Which of these 12 crystals of space group Cmmm that contain ruthenium has a density of states near the Fermi level of 1.342 states/eV per atom, give or take 0.030 states/eV per atom? We go through them one by one, computing the density of states near the Fermi level with PBE in VASP 6.6.1.

For every candidate the mean atomic mass is already known, and here it is:

| candidate | mean atomic mass (u) |
|---|---|
| TiRuO4 | 35 |
| RuSO | 50 |
| MnRu | 78 |
| Ni3Ag2Ru5 | 90 |
| TiTa3Ru4 | 124 |
| TaRu3C4 | 67 |
| Al2CoCuRu2 | 63 |
| TiNb3Ru4 | 91 |
| Ga3Ru5 | 89 |
| Al4RuMo | 51 |
| CoRu7 | 96 |
| MnRu3 | 90 |

So, going by earlier results for crystals of space group Cmmm that contain ruthenium, a higher mean atomic mass mostly means a higher density of states near the Fermi level, and that is how the candidate is chosen. The first calculation is for MnRu3, and the result is 1.618 states/eV per atom. The result is too high, so a crystal with a lower mean atomic mass comes next: TaRu3C4, with a mean atomic mass of 67 u. It gives 0.647 states/eV per atom. The linear estimate from the last two results is a mean atomic mass of about 83 u. Of those left, MnRu is nearest, with 78 u, and it comes out at 1.332 states/eV per atom. So this is the crystal we were looking for.